A target Debye temperature among crystals that contain germanium

Using UPET at the PET-OMAD-S level, we looked for a crystal among 12 crystals that contain germanium whose Debye temperature is 258.9 K, within 20.0 K, one calculation at a time. Known values of the mean atomic mass for the candidates are as follows.

| candidate | mean atomic mass (u) |
|---|---|
| Ge2B13 (R-3m) | 19.05 |
| Cu3AgGe2S6 (P1) | 53.01 |
| LaSiGe (P6_3/mmc) | 79.88 |
| SiGe (P-6m2) | 50.36 |
| GeSn2C (P3m1) | 80.52 |
| Si7GeC8 (P3m1) | 22.83 |
| GeSn2S3 (P-3m1) | 67.70 |
| SiGeO4 (I4_1md) | 27.45 |
| Hf2Si3GeN8 (Pm) | 44.71 |
| La2CdGe (Amm2) | 115.72 |
| Si2GeSnO8 (Cmmm) | 31.29 |
| Ti2NiPtGe2 (P-4m2) | 82.46 |

Earlier results for crystals that contain germanium suggest that the Debye temperature is mostly lower where the mean atomic mass is higher, and the search uses this as a guide.

1. The first candidate is Hf2Si3GeN8, with a Debye temperature of 451.0 K.
2. The value is too high, so the next candidate, GeSn2S3, has a higher mean atomic mass (67.70 u). It yields 282.3 K.
3. A straight line through the last two results puts the target at a mean atomic mass of about 70.89 u. Of those left, LaSiGe comes nearest (79.88 u), and it gives 266.5 K.

This is the crystal sought, so the search ends here.